Using VASP 6.6.1 with PBE, we search for the strain along [1-100] under uniaxial stress at which the volume per atom of ZrMoN2 (R-3m) equals 11.179 Å³, allowing 0.005 Å³. Runs can be performed at 0, +1.5, +3 and +4.5 %, but not at any intermediate setting.

We start at 0 %, which gives 11.099 Å³.

So far the value is too low. We know that stretching a crystal usually gives it more volume, so the search continues with +3 % and obtains 11.176 Å³. The result falls within the tolerance, and no further runs are needed.